Which of 11 crystals that contain potassium has a band gap of 1.478 eV, within 0.200 eV? Candidates are calculated one at a time with HSE06@PBE in GPAW. Relaxation of the structures was done separately, with r2SCAN, ahead of these runs. Candidates and their known mean atomic mass:

\begin{tabular}{lrr}
\hline
candidate & structure & mean atomic mass (u) \\
\hline
CsKPbH6O6 & R3 & 32.1 \\
KLuS2 & R-3m & 69.5 \\
K3IO & Pm-3m & 52.0 \\
K5Br2Cl3 & C2/m & 46.2 \\
K3Bi & Fm-3m & 81.6 \\
KLiSn4Br10 & I422 & 82.5 \\
KSe3Br & R3m & 71.2 \\
K2PO3F & Pnma & 25.2 \\
K3SbCl6 & Fm-3m & 45.2 \\
K2HfF6 & Fm-3m & 41.2 \\
K4PbO4 & P-1 & 47.5 \\
\hline
\end{tabular}

Guiding the choice: in earlier results for crystals that contain potassium, those with a higher mean atomic mass mostly had a smaller band gap.

K3SbCl6 is calculated first and gives 4.222 eV. The result lies above the target, so the search moves to a higher mean atomic mass. KLuS2, at 69.5 u, gives 3.388 eV. Above target, so the next pick is K3Bi, whose mean atomic mass, 81.6 u, is higher. Result: 0.740 eV. The result lies below the target, so the search moves to a lower mean atomic mass. KSe3Br, at 71.2 u, gives 1.992 eV. All four runs are done, and the search stops without a crystal that meets the target of 1.478 eV. By the rule we followed and the values in hand, the mean atomic mass should lie between 71.2 u and 81.6 u. Among the candidates not yet tried, none lies there. Best so far: KSe3Br, with 1.992 eV.